There are 10 crystals of space group C2 to choose from. The target is a formation energy of -1.801 eV/atom, with a tolerance of 0.090 eV/atom. The candidates are calculated one after another with LDA in SIESTA 5.4.2.

We begin with known values. The following table gives the volume per atom of each candidate from earlier calculations.

| candidate | volume per atom (Å³) |
|---|---|
| CdGe2SnO7 | 12.66 |
| TaNb3P4 | 15.31 |
| Cd2Sn2As3P | 26.79 |
| V2MnNiO7 | 11.15 |
| ZnCd2S3 | 22.23 |
| NiRhAs2Se6 | 21.16 |
| Zn2Cd4Te3S3 | 26.48 |
| ScInSi2O7 | 11.45 |
| V2MnCrO7 | 11.30 |
| YInGe2O7 | 13.11 |

Earlier results for crystals of space group C2 show a trend. Those with a larger volume per atom mostly have a higher formation energy. We use this to guide the choice.

I started with ScInSi2O7. The calculation gives -3.055 eV/atom. The value lies below the target. A crystal with a larger volume per atom is therefore next. This is NiRhAs2Se6, at 21.16 Å³. The result is -0.163 eV/atom. A linear estimate from the last two results gives a volume per atom of about 15.66 Å³. The closest remaining candidate is TaNb3P4, at 15.31 Å³. Its result is -1.105 eV/atom. The last result is above the target. So I looked for a smaller volume per atom. CdGe2SnO7 has a volume per atom of 12.66 Å³ and gives -1.768 eV/atom. The target is met by CdGe2SnO7, with -1.768 eV/atom. It took four runs to get there.